We determine the thickness of a film with (11-20) faces at which the band gap of Cd4Te3Se (R3m) reaches 1.910 eV within 0.040 eV, using PBE calculations in Quantum ESPRESSO. Calculations are available only at the following settings: 4.6, 6.9, 9.2 and 11.5 Å.

An initial run at 11.5 Å gives 1.153 eV.

An extreme setting was tried first. Its result was too low, which leaves only the settings on one side of it. Of these, 9.2 Å is run next and gives 1.308 eV.

Proceeding in the same direction to 6.9 Å gives 1.405 eV.

Since the previous step was too small, the next setting is 4.6 Å, with 1.891 eV.

The target of 1.910 eV is thus reached within tolerance after four runs.